This exercise finds the biaxial strain in the (001) plane giving NiSi (Pnma) a volume per atom of 12.120 Å³, within 0.005 Å³. All runs are SevenNet-l3i5 calculations in SevenNet. The choice of settings is limited to -1.5, -1, -0.5 and 0 %.

The first run, at 0 %, gives 12.191 Å³.

It is known that stretching a crystal usually gives it more volume. The value so far is too high, so the next run uses −1 %, with a result of 12.122 Å³.

The value is close enough to the target, so the search ends after two runs.